Let us ask at what biaxial strain in the (11-20) plane the volume per atom of S (P3_121) equals 23.25 Å³, allowing a tolerance of 0.04 Å³. The answer comes from calculations with PET-OMat-S+D3(BJ), made in UPET 0.3.1. Calculations are available only at the following settings: 0, +0.8, +1.6 and +2.4 %.

Starting at 0 %, we find 22.96 Å³. It helps here to recall that stretching a crystal usually gives it more volume. The value obtained so far is too low, so the next run uses +1.6 %, on the side this indicates, and yields 23.55 Å³. Drawing a straight line through the last two results, we expect the target at about +0.79 %. The closest setting we can use is +0.8 %. It gives 23.26 Å³. With this result inside the tolerance, the search is complete. It took three runs.

The table below lists every run described above, in the order in which it was made.

| strain (%) | volume per atom (Å³) |
|---|---|
| 0 | 22.96 |
| 1.6 | 23.55 |
| 0.8 | 23.26 |